We searched for the thickness of a film with (10-10) faces that gave MoC (NiAs type) a surface energy of 2.172 J/m², within 0.006 J/m². The calculations used PBE in GPAW. The available settings were 5, 7.6, 10.1 and 12.6 Å. No others could be used.

The first run was at 12.6 Å. It gave 2.148 J/m². The first run had used the setting at one end of the range. Its result was too low. Only settings on one side were left. The next was 10.1 Å. It gave 2.154 J/m². The result improved but did not reach the target. At 7.6 Å, further along, we got 2.170 J/m². The result was close enough to the target of 2.172 J/m². The search ended after three runs.

The table shows each run in turn, from the first to the last.

```
thickness (Å)  surface energy (J/m²)
12.6                           2.148
10.1                           2.154
7.6                            2.170
```